# V3Ag2TeS6 (P-62m): the strain along [1-100] under uniaxial stress that gives a chosen transverse strain

For V3Ag2TeS6 (P-62m), the strain along [1-100] under uniaxial stress is sought at which the transverse strain equals 0.459 % to within 0.050 %. The runs use r2SCAN in VASP 6.6.1. Calculations can be done at -2.4, -1.2, +1.2 and +2.4 % and at no other setting.

The first value, obtained at +1.2 %, is −0.237 %. It is known that a crystal that is stretched in one direction usually shrinks across it. With the current value too low, the search continues at −1.2 %, which yields 0.236 %.

The last two runs, joined by a straight line, point to about −2.3 %. At −2.4 %, the nearest setting available, the result is 0.485 %. This is within the tolerance, and the search ends.